## Tuning the in-plane stress of TiTa (Cmmm) by biaxial strain in the (010) plane

The aim is to find the biaxial strain in the (010) plane that brings the in-plane stress of TiTa (Cmmm) to −1.97 GPa, to within 0.20 GPa. Calculations use PBE in CP2K 2026.2. The available settings are -1, -0.5, +0.5 and +1 %, and runs are limited to these.

Starting at −0.5 %, the calculation yields −0.94 GPa.

The value so far is too high. Since more stretching needs more tensile stress, the next run uses −1 %, which gives −1.94 GPa.

That is close enough to the target of −1.97 GPa, and the search stops here.